Calculations with PET-OMat-S in UPET 0.3.1 locate the biaxial strain in the (001) plane that brings the density of FeNi (P4/mmm) to 8.540 g/cm³, within 0.006 g/cm³. Values exist only at -0.5, 0, +0.5 and +1 %, with no intermediate settings.

The first run, at 0 %, gives 8.496 g/cm³.

The result is too low, and because stretching a crystal usually lowers its density, the correction points toward −0.5 %. The run there gives 8.540 g/cm³. The result matches the target of 8.540 g/cm³ within the tolerance, so the search ends after two runs.